For SrPb3 (Cu3Au type), the question is which share of Pb replaced by Sn yields a density of 7.4 g/cm³, within 0.1 g/cm³. The answer is sought through PBE calculations performed with GPAW. The runs were restricted to 0, 33.3, 66.7 and 100 %, and no other settings can be evaluated.

A first calculation is made at 33.3 %, with the result 8.3 g/cm³. Since the value is too high and the direction is not yet known, 100 % is tried next. The result is 6.4 g/cm³. A linear estimate from the last two results places the target near 65 %. At 66.7 %, the closest setting available, the value is 7.4 g/cm³. At 66.7 %, the result of 7.4 g/cm³ lies within the tolerance, and the search ends after three runs.

The table below lists all runs described above, in the order in which they were carried out.

| share replaced (%) | density (g/cm³) |
|---|---|
| 33.3 | 8.3 |
| 100 | 6.4 |
| 66.7 | 7.4 |